Goal: a mean nearest-neighbour distance of 2.530 Å for TaNbP2 (Pmm2), within 0.001 Å, by choosing the strain along [010] under uniaxial stress. Method: PET-MAD-S 1.6, run in UPET. Only the settings -0.8, 0, +0.8 and +1.6 % are open to us.

First run: at 0 %, the result is 2.535 Å.

At this point the value is too high. A known fact helps here: stretching a crystal usually moves its atoms apart. It points the search toward −0.8 %. The value for −0.8 % is 2.530 Å. The target was 2.530 Å. This result lies within the tolerance, so we stop after two runs.